Calculations with r2SCAN in VASP were used to find the thickness of a film with (100) faces that brought the band gap of Al4InSb4P (I-4) to 0.800 eV, within 0.040 eV. Settings available for the runs: 4.8, 9.6, 14.4 and 19.2 Å. Nothing in between could be run.

The series began at 14.4 Å, with a result of 0.659 eV. Since the value was too low and one run gave no direction, the next run was placed at 9.6 Å. Result: 0.649 eV. The change went away from the target. Reversed to 19.2 Å, which gave 0.814 eV. The result lay within the tolerance, so the search stopped there.

The runs were as follows, in the order they were done.

| thickness (Å) | band gap (eV) |
|---|---|
| 14.4 | 0.659 |
| 9.6 | 0.649 |
| 19.2 | 0.814 |